The task is to find, among 14 crystals that contain caesium, a crystal with a mean nearest-neighbour distance of 3.3659 Å give or take 0.0400 Å. We work through the candidates one by one, using PBE+D3(BJ) in VASP 6.6.1. The mean atomic mass of the candidates is already available and is listed here.

```
candidate           structure  mean atomic mass (u)
CsRbInAgCl6             F-43m                  65.4
CsMgF3       cubic perovskite                  42.8
Cs2CdHgBr6              Fm-3m                 105.8
Cs2Zn3SN2              P6/mmm                  65.3
Cs2CaH2Cl2             P4/mmm                  54.1
CsTlI3       cubic perovskite                 143.6
CsTlF3       cubic perovskite                  78.9
CsBrF6                    R-3                  40.9
Cs2SiTe4                  P-1                 114.9
CsCdBr3      cubic perovskite                  97.0
Cs2SiSe4                 C2/m                  87.1
CsNaF2                   R-3m                  48.5
CsCl                rock salt                  84.2
CsCaBr3              P6_3/mmc                  82.5
```

When choosing among crystals that contain caesium, it helps that a higher mean atomic mass has mostly gone with a larger mean nearest-neighbour distance in earlier results for such crystals. We let this guide the search.

Starting with Cs2CaH2Cl2, we find a mean nearest-neighbour distance of 2.7512 Å.

Too low. The next candidate should have a higher mean atomic mass, so we pick CsCdBr3, with 97.0 u, and get 3.0009 Å.

That is too low, so next we take a crystal with a higher mean atomic mass: Cs2SiTe4, whose mean atomic mass is 114.9 u. It gives 2.8784 Å.

Here the rule of thumb did not hold, since Cs2SiTe4 moved the result away from the target. The mean atomic mass is only part of the picture, and the search continues. We are too low, which points to a crystal with a higher mean atomic mass. With 143.6 u, CsTlI3 fits, and it gives 3.3434 Å.

This is the crystal that meets the target, found after four runs.